Among 12 films with (100) faces, one is sought whose ionisation energy lies within 0.09 eV of 3.98 eV. Candidates are calculated one after the other, using PBEsol in SIESTA 5.4.2. All calculations start from structures that had been relaxed with r2SCAN.

For each candidate, the band gap is known from earlier calculations. The values follow.

```
candidate,crystal structure,film,band gap (eV)
YOF(100),P4/nmm,7.6 Å,4.41
GeO2(100),rutile,8.9 Å,2.10
NbCrO4(100),I-4m2,7.7 Å,0.44
Mg4ZnO5(100),C2/m,17.2 Å,0.28
ZrSeO(100),P4/nmm,5.5 Å,0.85
Cu2SiTe3(100),Imm2,4.2 Å,0.87
Pb2SeS(100),P4/nmm,6.4 Å,0.73
Cu2GeSe3(100),Imm2,4.0 Å,0.81
Sc2O3(100),C2/m,16.9 Å,3.72
ZrSiGe2O8(100),Cmmm,9.3 Å,0.97
HfNbNO3(100),P2_1,9.9 Å,2.49
Si2Ge3Sn(100),Pmn2_1,"4.0 Å, H-capped",2.08
```

Among films with (100) faces, those with a larger band gap mostly have a higher ionisation energy. The search uses this as a guide.

The first run is for ZrSeO(100). Its ionisation energy is 4.88 eV. Too high. Mg4ZnO5(100) is chosen next for its smaller band gap of 0.28 eV. The result is 4.04 eV. This crystal is the one sought. The search ends.